Which of 14 crystals that contain zirconium has a mean nearest-neighbour distance of 2.61 Å, within 0.03 Å? We calculate the mean nearest-neighbour distance for one candidate at a time with PBE in VASP. The mean atomic mass is already known for each candidate and is listed below.

| candidate | structure | mean atomic mass (u) |
|---|---|---|
| ZrHfSiGeO8 | Pmmm | 41.54 |
| ZrTeH2O6 | R-3 | 31.68 |
| ZrHfSi2O8 | Cmmm | 37.82 |
| ZrTa | Cmmm | 136.09 |
| ZrTiSi2 | Pmmn | 48.82 |
| ZrHf3Se8 | Immm | 104.87 |
| Zr3Si3N8 | C2 | 33.57 |
| ZrAlSiC | R3m | 39.58 |
| ZrNiP2 | P4/nmm | 52.97 |
| ZrMnO3 | R3c | 38.83 |
| ZrHfCo4Si2Ge2 | Amm2 | 70.69 |
| ZrNb3O8 | Pmm2 | 41.49 |
| Zr3S | P6_322 | 76.43 |
| Zr2VIr3Si3 | Amm2 | 99.37 |

The choice is guided by earlier results for crystals that contain zirconium: those whose mean atomic mass is higher mostly have a mean nearest-neighbour distance that is larger.

1. The first candidate is ZrTeH2O6, with a mean nearest-neighbour distance of 1.57 Å.
2. That is too low, so we turn to a crystal with a higher mean atomic mass: ZrHf3Se8, whose mean atomic mass is 104.87 u. It gives 2.63 Å.

The result of 2.63 Å for ZrHf3Se8 is close enough to 2.61 Å, so we stop here after two runs.